Target: a band gap of 3.725 eV, within 0.080 eV, among 16 crystals that contain indium. Each candidate is calculated with RPBE in SIESTA 5.4.2, one after the other. Before these calculations, all structures had been relaxed with PBEsol.

Each candidate's mean atomic mass is available in advance and appears in the table below.

| candidate | mean atomic mass (u) |
|---|---|
| YScIn2N4 (P3m1) | 52 |
| Al5InN6 (P3m1) | 28 |
| YSc2InN4 (I-4m2) | 44 |
| Sc5GaIn2N8 (Cm) | 40 |
| Sc5In2N7 (I4/mmm) | 39 |
| ScGa2In3N6 (Cm) | 51 |
| AlIn (R-3m) | 71 |
| AlIn3Sb4 (Pm-3m) | 107 |
| Sc4GaInN6 (Pm) | 37 |
| In2Ni (P-3m1) | 96 |
| GaInTe2 (R-3m) | 110 |
| Al7InN8 (Cmmm) | 26 |
| InCu3O2 (R-3m) | 56 |
| MnInNi2 (Heusler) | 72 |
| AlGa3In2As6 (P31m) | 76 |
| ScZn2InO5 (P6_3/mmc) | 41 |

In crystals that contain indium, the band gap is mostly smaller when the mean atomic mass is higher, as earlier results show. The search uses this trend to pick candidates.

The first candidate is YSc2InN4, with a band gap of 0.767 eV.

Since the value is below the target, a crystal with a lower mean atomic mass is chosen next. This is Al7InN8, at 26 u, and it gives 3.759 eV.

With this value inside the tolerance, the crystal is the one sought, and the workflow finishes after two runs.